This search looks for the biaxial strain in the (001) plane that brings the volume per atom of BaMn2As2 (I4/mmm) to 20.845 Å³ within 0.020 Å³. All runs use PBEsol in VASP 6.6.1. We can run the calculations at -1, -0.5, 0, +0.5 and +1 %, and at no other settings.

Starting at 0 %, the calculation gives 20.941 Å³. The value so far is too high. Because stretching a crystal usually gives it more volume, the next run uses -1 %, which gives 20.715 Å³. A straight line through the last two runs reaches the target at about -0.42 %. The nearest available setting is -0.5 %, which gives 20.831 Å³. This lies within the tolerance, so the search ends here.

All of the runs mentioned above appear in the following table, in the order they were carried out.

| strain (%) | volume per atom (Å³) |
|---|---|
| 0 | 20.941 |
| -1 | 20.715 |
| -0.5 | 20.831 |